## Selection of a crystal with a chosen formation energy from crystals of space group R3m that contain nitrogen

The goal is a crystal with a formation energy of -2.01 eV/atom, within 0.08 eV/atom, from among 13 crystals of space group R3m that contain nitrogen. Each candidate is computed separately using LDA in CP2K 2026.2.

For all candidates, the mean atomic mass is known in advance. The values are as follows.

```
candidate   mean atomic mass (u)
Al5AsP3N                   31.68
CuBiNCl                    80.50
YSc2AlN4                   32.73
In5As2P2N                  79.99
GaBSbN                     54.08
Sc2AlIn2N5                 41.66
YSc3InN5                   40.86
YSc3AlN5                   32.08
ZrTiTe2N                   81.66
YSc3GaN5                   36.35
Y2Al2GaN5                  37.15
Al3GaInN5                  33.55
In5As4N                    88.78
```

For crystals of space group R3m that contain nitrogen, earlier results indicate that the formation energy is mostly higher where the mean atomic mass is higher. This serves as a guide. The search starts with ZrTiTe2N, which gives -1.26 eV/atom. The value lies above the target. Next comes GaBSbN, which has a lower mean atomic mass, namely 54.08 u, and gives -0.08 eV/atom. GaBSbN does not follow the expected trend, since its result lies further from the target. The mean atomic mass is not the only influence. The search is continued. To bring the value down, a candidate with a lower mean atomic mass is taken: YSc3AlN5, at 32.08 u. The result is -2.11 eV/atom. The last two results, taken on a straight line, point to a mean atomic mass near 33.16 u. The next candidate is therefore Al3GaInN5, at 33.55 u, which gives -1.18 eV/atom. A value above the target calls for a lower mean atomic mass. The choice is YSc2AlN4, whose mean atomic mass is 32.73 u, and its result is -2.04 eV/atom. This is the crystal sought. The search ends after five runs.